Which of 11 crystals of four elements has an elastic constant C11 of 95 GPa, within 10 GPa? I calculated the elastic constant C11 for one candidate at a time, using r2SCAN in the unnamed code.

Earlier calculations already give the volume per atom of every candidate. They are listed below.

```
candidate	volume per atom (Å³)
AlAgPtRu (F-43m)	14.82
MgZr2As3Cl (P4/mmm)	22.19
Ba2AlOsSe6 (Fm-3m)	25.19
LiIn2BiS2 (I-4m2)	27.31
TiNb2GeC4 (P3m1)	13.38
GaIn5SbN5 (P3m1)	17.60
Zr2HfTaN4 (P-6m2)	11.52
AlGa5SbAs5 (P3m1)	23.75
TaAlNiRu (P4mm)	13.94
Be2CdHgS4 (P3m1)	19.68
AlCuIrRu (P4mm)	13.09
```

Among crystals of four elements, a larger volume per atom has mostly gone with a lower elastic constant C11 in earlier results. That guided the choice here.

1. First candidate: TaAlNiRu, giving 267 GPa.
2. That is too high, so the next candidate has a larger volume per atom: Be2CdHgS4, at 19.68 Å³. It gives 94 GPa.

So this crystal is the one that was wanted, and no further candidates need to be checked.